# Density of states near the Fermi level of VSi2 (P6_422) and the thickness of a film with (0001) faces required for a given value

Calculations with PBE in CP2K are carried out at several values of the thickness of a film with (0001) faces until the density of states near the Fermi level of VSi2 (P6_422) lies within 0.010 states/eV per atom of 1.070 states/eV per atom. Only the settings 6.3, 8.4, 10.5 and 12.6 Å may be used for the runs.

The first calculation, at 8.4 Å, yields 0.978 states/eV per atom. The result lies below the target. To learn which way to go, a second calculation is made at 6.3 Å, giving 1.073 states/eV per atom. The result meets the target within the tolerance, and the search stops here, after two runs.